The runs below search 10 crystals of space group P-43m that contain antimony for one whose band gap is 1.537 eV, allowing 0.050 eV either way. Each run covers one candidate and uses HSEsol in VASP 6.6.1. Structural relaxation was done beforehand with PBEsol, and the values here were calculated on those structures.

The table below lists the mean atomic mass of each candidate, which was known before the search began.

```
candidate	mean atomic mass (u)
In4SbAs3	100.73
Al4Sb3P	63.02
Al3GaSb4	79.71
GaIn3Sb4	112.65
AlIn3Sb4	107.31
Al4Sb3As	68.52
Al3InSb4	85.35
In4Sb3P	106.94
AlGa3Sb4	90.40
Ga3InSb4	101.38
```

Among crystals of space group P-43m that contain antimony, earlier results suggest that the band gap mostly falls as the mean atomic mass rises. The search uses this to choose the next candidate.

The search starts with Al3GaSb4, whose band gap turns out to be 1.143 eV. To bring the result up, the search picks a crystal with a lower mean atomic mass: Al4Sb3As (68.52 u). It gives 1.448 eV. Drawing a straight line through the last two points gives a mean atomic mass of roughly 65.25 u for the target, and the nearest remaining candidate, Al4Sb3P (63.02 u), yields 1.497 eV. This crystal meets the target of 1.537 eV, which ends the search.